# Matching a prescribed surface energy within a set of films that contain aluminium

The aim is a surface energy of 0.850 J/m² (within 0.010 J/m²) among 12 films that contain aluminium. PET-OMat-S+D3(BJ) calculations in UPET treat one candidate at a time.

As a starting point, the table below gives the mean nearest-neighbour distance of each candidate from earlier calculations.

| candidate | crystal structure | film | mean nearest-neighbour distance (Å) |
|---|---|---|---|
| SrAlGaSe4(101) | P4/nbm | 9.6 Å | 2.463 |
| Al3InSb2P2(010) | Cm | 4.2 Å | 2.421 |
| AlIn3P4(11-20) | P3m1 | 10.2 Å | 2.463 |
| Al2Ga2InP5(11-20) | R3m | 7.8 Å | 2.359 |
| Al5P4N(100) | Imm2 | 3.7 Å | 2.110 |
| GaAlSb2(11-20) | R3m | 8.8 Å | 2.661 |
| AlGa3As2P2(010) | Cm | 3.9 Å | 2.344 |
| Al6SbAs5(10-10) | P31m | 12.2 Å | 2.456 |
| Al5Sb2P3(100) | I-4m2 | 8.1 Å | 2.411 |
| Al4GaAs5(100) | Imm2 | 8.0 Å | 2.443 |
| AlGaInSb3(010) | Imm2 | 6.7 Å | 2.711 |
| Al2InP3(100) | I-4m2 | 4.0 Å | 2.341 |

Among films that contain aluminium, a larger mean nearest-neighbour distance has mostly gone with a lower surface energy in earlier results. The choice of candidates follows this trend.

1. Starting with Al5Sb2P3(100) yields 0.876 J/m².
2. A larger mean nearest-neighbour distance is needed, and Al4GaAs5(100) (2.443 Å) is calculated next, returning 0.927 J/m².
3. This departure for Al4GaAs5(100) shows that mean nearest-neighbour distance does not fully determine the outcome. We continue with the remaining candidates. Next is SrAlGaSe4(101), whose mean nearest-neighbour distance of 2.463 Å is larger. Its result is 0.720 J/m².
4. Next is Al6SbAs5(10-10), whose mean nearest-neighbour distance of 2.456 Å is smaller. Its result is 0.857 J/m².

This crystal is the one sought, and the search ends after four runs.